I looked for the biaxial strain in its plane at which GeSe (single layer) has a minimum direct gap of 1.25 eV, within 0.01 eV. The runs used MS2 in GPAW. The structures were relaxed first, with PBEsol. These calculations used them as they were. We can only run it at 0, +0.75, +1.5 and +3 %.

First I tried 0 %. The result was 1.00 eV. The value from the first run was too low, and that run already used an extreme setting. So the search can only go one way. +1.5 % comes next and gives 1.13 eV. A straight line through the two latest results hits the target near +2.88 %. The nearest setting is +3 %, and there the result was 1.26 eV. So +3 % does it, with 1.26 eV. In total I needed three runs.